# What pressure brings Sr2HfSnO6 (P4/m) to the wanted lattice parameter c

We look for the pressure that brings the lattice parameter c of Sr2HfSnO6 (P4/m) to 4.172 Å, allowing a deviation of 0.004 Å. Each run uses RPBE in VASP. Keep in mind that the crystal can be computed at 0, 4, 8 and 12 GPa only.

The first run, at 0 GPa, gives 4.204 Å. The value so far is too high. Since pressure usually shortens the lattice parameters, the next setting to try is 4 GPa, which gives 4.174 Å. The search is therefore complete after two runs, with the result within the tolerance.